Finding the strain along [001] under uniaxial stress at which Tl3AsSe2S (Cm) reaches a target transverse strain

The goal is a transverse strain of 0.313 % for Tl3AsSe2S (Cm), within 0.050 %, by adjusting the strain along [001] under uniaxial stress. The runs below were done with PBE in the unnamed plane-wave code. Of all the settings one might want, only -1.6, -0.8, +0.8 and +1.6 % can actually be computed.

The first calculation is at +1.6 % and yields -0.530 %. So far the result is too low, and because a crystal that is stretched in one direction usually shrinks across it, the search moves to -0.8 %. That run gives 0.284 %. That is within tolerance of the target, so the search stops here.